**Searching crystals of space group R3m for a wanted basal-plane lattice thermal conductivity at 300 K**

Using PET-MAD-S 1.6+D3(BJ) in UPET, candidates among 9 crystals of space group R3m are calculated one by one until one has a basal-plane lattice thermal conductivity at 300 K within 3.0 W/(m K) of 63.0 W/(m K). For each candidate, earlier calculations provide the Debye temperature:

```json
[
  {"candidate": "Zn2CdHgSe4", "elastic Debye temperature (K)": 202.04},
  {"candidate": "Zn2CdHgS4", "elastic Debye temperature (K)": 230.96},
  {"candidate": "Zn2Cd3Te5", "elastic Debye temperature (K)": 177.74},
  {"candidate": "Cd4HgTe3Se2", "elastic Debye temperature (K)": 154.18},
  {"candidate": "Cd3Hg2Te5", "elastic Debye temperature (K)": 126.99},
  {"candidate": "AlGa4P5", "elastic Debye temperature (K)": 438.54},
  {"candidate": "AlGa4N5", "elastic Debye temperature (K)": 671.51},
  {"candidate": "AlGa4As5", "elastic Debye temperature (K)": 334.12},
  {"candidate": "AlGa4Sb5", "elastic Debye temperature (K)": 249.23}
]
```

Among crystals of space group R3m, a higher Debye temperature has mostly gone with a higher basal-plane lattice thermal conductivity at 300 K in earlier results, so the search uses this as a guide. For Zn2CdHgS4, the first candidate, the calculation gives 1.7 W/(m K). Since the value is too low, the search moves to a higher Debye temperature. The choice is AlGa4As5 (334.12 K), which gives 35.7 W/(m K). Next comes AlGa4P5, whose Debye temperature of 438.54 K is nearest to 416.95 K, where a straight line through the last two results reaches the target. It gives 64.2 W/(m K). Match found. The search is complete after three runs.